Choice of biaxial strain in the (001) plane for a required density in Cu6Sn5 (C2/c)

For Cu6Sn5 (C2/c), which biaxial strain in the (001) plane gives a density of 8.604 g/cm³ within 0.030 g/cm³? Calculations with LDA in the unnamed plane-wave code answer this. Results can be obtained only for -3, -1.5, 0, +1.5 and +3 %.

Start at 0 %. Result: 8.756 g/cm³.

The value so far is too high. Since stretching a crystal usually lowers its density, the next setting is +1.5 %. It gives 8.609 g/cm³.

This is within the tolerance. The search ends after two runs.